## Mean nearest-neighbour distance of TiAs (NiAs type) as a function of biaxial strain in the (0001) plane

At which biaxial strain in the (0001) plane does the mean nearest-neighbour distance of TiAs (NiAs type) reach 2.585 Å, within 0.001 Å? Calculations with PBEsol in GPAW are used to find out. Runs can be done only at -0.8, 0, +0.8 and +1.6 %, and at no other settings.

At 0 %, the first result is 2.578 Å. The value so far is too low. Since stretching a crystal usually moves its atoms apart, the next run uses +0.8 %, which gives 2.585 Å. That falls within tolerance, which finishes the search in two runs.